The question: which of 14 films that contain magnesium has an ionisation energy of 6.09 eV, within 0.09 eV? The ionisation energy is calculated with PBEsol in Quantum ESPRESSO 7.5, one candidate at a time.

For each candidate, earlier calculations provide the band gap. These values are collected below.

\begin{tabular}{lrrr}
\hline
candidate & crystal structure & film & band gap (eV) \\
\hline
MgHg2SeS2(100) & I-4m2 & 6.3 Å & 1.016 \\
MgZn3O4(010) & Cm & 6.5 Å & 1.821 \\
MgTiIn2N4(11-20) & P-6m2 & 8.8 Å & 0.401 \\
Mg2Zn3Se2S3(11-20) & R3m & 5.9 Å & 2.625 \\
MgSnO2(010) & P2\_1/m & 3.5 Å & 1.777 \\
MgZnHgS3(11-20) & P3m1 & 6.0 Å & 1.941 \\
MgHgO2(11-20) & P3m1 & 8.4 Å & 0.945 \\
Mg2ZnCdO4(11-20) & R-3m & 6.1 Å & 0.684 \\
Mg2As2O7(110) & C2/m & 5.1 Å & 3.317 \\
MgZn3CdS5(11-20) & R3m & 3.9 Å & 2.725 \\
Mg3H2Cl2F2(100) & – & 7 Å, F at the surface & 4.615 \\
Na2Mg2SbAs(110) & Pmma & 9.0 Å & 0.897 \\
Mg4CdS5(100) & I-4m2 & 4.0 Å & 2.897 \\
MgZn3Se2S2(11-20) & P3m1 & 3.9 Å & 3.006 \\
\hline
\end{tabular}

Earlier results on films that contain magnesium help here. Where the band gap is larger, the ionisation energy is mostly higher. The next candidate is chosen on this basis.

The first candidate is Mg4CdS5(100). Its ionisation energy comes out as 6.27 eV. We are above the target. We pick a crystal with a smaller band gap. That is Mg2Zn3Se2S3(11-20), with 2.625 eV, and it gives 6.05 eV. This is the crystal we were looking for. Its result matches the target, 6.09 eV.